Among 10 crystals that contain chromium, I looked for one with a Fermi velocity of 4.44 ×10⁵ m/s, within 0.20 ×10⁵ m/s. I calculated the Fermi velocity with r2SCAN+rVV10 in VASP, one candidate at a time. The structures used here had already been relaxed with PBE. The table below gives the known mean atomic mass of every candidate.

\begin{tabular}{lr}
\hline
candidate & mean atomic mass (u) \\
\hline
CrAuTe2 (P-3m1) & 126.04 \\
Cr2BiP (P-6m2) & 85.99 \\
MnCrBi2 (P-3m1) & 131.22 \\
TaCrC2 (P-6m2) & 64.24 \\
CrAuSe2 (P-3m1) & 101.73 \\
Cr2GeP (P-6m2) & 51.90 \\
Cr2SbP (P-6m2) & 64.18 \\
CrTe (rock salt) & 89.80 \\
Cr2AsP (P-6m2) & 52.47 \\
CrWSiN (Pmm2) & 69.48 \\
\hline
\end{tabular}

I chose candidates using a trend from earlier results for crystals that contain chromium. Within this group, a higher mean atomic mass is mostly accompanied by a higher Fermi velocity.

The first candidate was Cr2SbP. Its Fermi velocity came out as 4.83 ×10⁵ m/s. To bring the value down, I turned to a crystal with a lower mean atomic mass. That was Cr2AsP, at 52.47 u, which gave 4.50 ×10⁵ m/s. This crystal is the one I was looking for, so the search ends here.